## The lattice parameter c of Al3Ni2Ru (Cmmm) as a function of share of Ni replaced by Pt: locating the target

This part of the work searches over share of Ni replaced by Pt for Al3Ni2Ru (Cmmm) until its lattice parameter c matches 6.480 Å to within 0.010 Å, using r2SCAN calculations in VASP. Runs are only possible at 0, 25, 50, 75 and 100 %.

First up is the run at 0 %, which gives 6.379 Å. A value that is too low from the very end of the range narrows things down to one side. Our next run therefore used 25 %, and it returned 6.444 Å. A linear estimate from the last two runs points to about 39 %. The nearest available setting is 50 %, and it gives 6.512 Å. This search finds no suitable setting. The results for 25 % and 50 %, which are neighbours, enclose 6.480 Å without either falling inside the tolerance. 50 % gets closest, with 6.512 Å, and a linear interpolation suggests about 38 % would be needed.

All runs from this round are collected below, oldest first.

| share replaced (%) | c (Å) |
|---|---|
| 0 | 6.379 |
| 25 | 6.444 |
| 50 | 6.512 |